Target for this search: a mean nearest-neighbour distance of 2.3943 Å, within 0.0060 Å, among 13 crystals of four elements. The candidates are calculated one by one with GFN1-xTB in tblite 0.8.0. For all candidates, the mean atomic mass is available in advance. The values are as follows.

```
candidate    structure  mean atomic mass (u)
TiW2MoS8          P3m1                 64.00
AlGa2As2P           Cm                 57.87
Al4Ga2As3P3         Pm                 47.09
WMo3Se7S          P3m1                 88.05
In4SbAs2P        I-42m                 95.23
Al5GaAs3P3        Pmm2                 43.53
Si9Ge2PbC12       P3m1                 31.22
AlGa2In3P6        P3m1                 58.06
In6As4PN            Pm                 86.13
Al3GaInAs5         R3m                 64.01
WMoSe2S2         P-6m2                 83.64
Al2GaIn3P6        P3m1                 54.50
AlGa2InP4         Amm2                 50.64
```

In earlier work on crystals of four elements, crystals with a higher mean atomic mass have mostly shown a larger mean nearest-neighbour distance. The next candidate is chosen with this in mind. The search began with In6As4PN. Its mean nearest-neighbour distance came out as 2.4792 Å. Too high. Following the rule of thumb, WMoSe2S2 was chosen next for its lower mean atomic mass of 83.64 u, and it gave 2.4868 Å. Against expectation, WMoSe2S2 gave a result further from the target. The mean atomic mass does not account for everything, and the search goes on. As the value is too high, the search moved to a lower mean atomic mass, choosing Al3GaInAs5 (64.01 u). The calculation gave 2.4360 Å. Drawing a straight line through the previous two results pointed to a mean atomic mass of about 47.90 u. Among those left, Al4Ga2As3P3 (47.09 u) was closest. Its result was 2.3984 Å. This identifies the crystal in question, and no further candidates were examined.